This search looked for a formation energy of −0.209 eV/atom, within 0.030 eV/atom, among 11 crystals that contain indium. The formation energy was computed candidate by candidate with r2SCAN in VASP 6.6.1.

For reference, the candidates' mean nearest-neighbour distances from earlier calculations were as follows.

```
candidate,mean nearest-neighbour distance (Å)
Al3InAsN3 (Pm),1.979
GaIn5Sb3As3 (Cm),2.646
Ti3In (P6_3/mmc),2.929
Al3InN4 (Amm2),1.917
InAgAuBSe4 (I-4),2.289
Y3In4N7 (C2/m),2.355
In3Ag3Sn2 (Pmm2),2.904
In8CdHgSb8Se2 (Cm),2.769
AlIn4As3P2 (Cm),2.520
Al3Ga2InP6 (P31m),2.379
GaIn5P6 (P3m1),2.504
```

The choice of candidates followed a trend seen in earlier results for crystals that contain indium: where the mean nearest-neighbour distance was larger, the formation energy was mostly higher as well.

1. The search began with InAgAuBSe4, which gave −0.252 eV/atom.
2. Below target, so the search moved to a larger mean nearest-neighbour distance: Y3In4N7 (2.355 Å) gave −0.849 eV/atom.
3. Against expectation, Y3In4N7 moved the result away from the target, showing that the mean nearest-neighbour distance did not account for everything. The search continued. Since the value fell short of the target, Ti3In was chosen for its larger mean nearest-neighbour distance of 2.929 Å. Its result was −0.188 eV/atom.

It matched −0.209 eV/atom within the tolerance, which identified it as the crystal looked for. The search took three runs.